Our task is to find, among 11 crystals that contain nitrogen, a crystal whose band gap equals 3.704 eV within 0.100 eV. Calculations with LDA in Quantum ESPRESSO 7.5 are carried out for one candidate at a time. All structures entered the calculations in the form obtained from an earlier relaxation with PBEsol.

For all candidates, the mean atomic mass is known in advance. The values are as follows.

\begin{tabular}{lr}
\hline
candidate & mean atomic mass (u) \\
\hline
Al2Ga2InN5 (Cm) & 37.8 \\
HfSi4GeN8 (I-4) & 34.0 \\
TaMoN2 (P-6m2) & 76.2 \\
AlIn3N4 (P-43m) & 53.4 \\
Si2N2O (Cmc2\_1) & 20.0 \\
GaCu3N (Pm-3m) & 54.9 \\
LiZnN (half-Heusler) & 28.8 \\
HfTiN2 (P4/mmm) & 63.6 \\
Mn3PtN (R-3m) & 74.8 \\
AlGa2B3N6 (P31m) & 23.6 \\
TaNbN (P4/nmm) & 96.0 \\
\hline
\end{tabular}

For crystals that contain nitrogen, earlier results indicate that the band gap is mostly smaller where the mean atomic mass is higher. The choice of candidate is guided accordingly.

The search starts at GaCu3N, whose calculated band gap is 0.000 eV.

The value lies below the target, which points to a crystal with a lower mean atomic mass. For Si2N2O, with 20.0 u, the result is 4.871 eV.

A linear estimate from the last two results places the target near a mean atomic mass of 28.4 u. The closest remaining candidate is LiZnN, with 28.8 u. It yields 0.762 eV.

The last two results suggest, on a straight line, a mean atomic mass of about 22.5 u. We therefore calculate AlGa2B3N6, whose mean atomic mass of 23.6 u is the closest remaining, and obtain 3.716 eV.

The calculation for AlGa2B3N6 gives 3.716 eV, within the tolerance of the target, and the search is complete after four runs.